PBEsol calculations in the unnamed code, one candidate at a time, are used to find which of 12 crystals of space group P-42m that contain oxygen reaches a mean nearest-neighbour distance of 2.1219 Å within 0.0090 Å.

Known values of mean atomic mass for all candidates are given below.

```
candidate  mean atomic mass (u)
NaInO                        51
InAuO                       109
ZrHf2TiO8                    52
ZrHf3O8                      63
LiInO                        46
HfTi3O8                      38
InCuO                        65
Zr3HfO8                      48
HfNb3O8                      49
HfSn3O8                      55
HfGe3O8                      44
InAgO                        80
```

Guided by earlier results, in which crystals of space group P-42m that contain oxygen with a higher mean atomic mass mostly show a larger mean nearest-neighbour distance, the search proceeds accordingly.

The first candidate, HfNb3O8, gives 2.0064 Å.

The value is too low. InAgO, with a higher mean atomic mass (80 u), gives 2.1239 Å.

This crystal meets the target of 2.1219 Å, ending the search after two runs.